The problem is to find which of 9 crystals of space group Pm that contain nitrogen has a band gap of 1.52 eV, within 0.10 eV. The band gap is calculated with HSEsol in VASP 6.6.1, for one candidate at a time. The crystal structures used here had previously been relaxed with r2SCAN.

Each candidate's mean atomic mass is known already, and the table below lists it.

\begin{tabular}{lr}
\hline
candidate & mean atomic mass (u) \\
\hline
ScAl3In4N8 & 43.6 \\
ZnAl2SnN4 & 36.8 \\
HfGeSn4N8 & 59.9 \\
Y2Sc3In3N8 & 48.1 \\
Al2GaInN4 & 36.8 \\
Y2ScGaN4 & 43.6 \\
HfTiRu2N2 & 76.1 \\
Zr2HfTiN2 & 72.8 \\
ScAl2GaN4 & 28.1 \\
\hline
\end{tabular}

For crystals of space group Pm that contain nitrogen, earlier results indicate that the band gap is mostly smaller where the mean atomic mass is higher. The choice of candidate is guided accordingly. The first candidate is Al2GaInN4. Its band gap comes out as 2.87 eV. This is too high, so a crystal with a higher mean atomic mass is taken next: Y2Sc3In3N8, with a mean atomic mass of 48.1 u. It gives 1.84 eV. The result exceeds the target. We therefore turn to HfGeSn4N8, whose mean atomic mass is higher at 59.9 u, and obtain 1.68 eV. Joining the last two results by a straight line, we expect the target at a mean atomic mass of roughly 71.7 u. Among the candidates left, Zr2HfTiN2 (72.8 u) is nearest, and its result is 0.00 eV. Let us summarize the search. Following its rule and the results gathered, one expects the desired crystal to have a mean atomic mass no lower than 59.9 u and no higher than 72.8 u. Inspection of the remaining candidates shows that none has a mean atomic mass in this interval, so the search yields no crystal. For comparison, HfGeSn4N8 gave the closest value, 1.68 eV, over the four runs carried out.